# Share of Sc replaced by Sb and the mean nearest-neighbour distance of Sc2GeTe2Se2 (I-4m2)

We seek the share of Sc replaced by Sb for which the calculated mean nearest-neighbour distance of Sc2GeTe2Se2 (I-4m2) equals 2.8116 Å within 0.0040 Å. All runs use PET-OMat-S in UPET. The admissible settings are 0, 25, 50, 75 and 100 %, and no values between them are computed.

The search starts at 0 %. The result there is 2.8040 Å.

An extreme setting was used first, and the value it produced is below the target. Because no setting lies further out, the search proceeds inward to 50 %, which gives 2.8297 Å.

A straight line through the last two runs reaches the target at about 15 %. The nearest available setting is 25 %, which gives 2.8141 Å.

This is within the tolerance, so the search ends.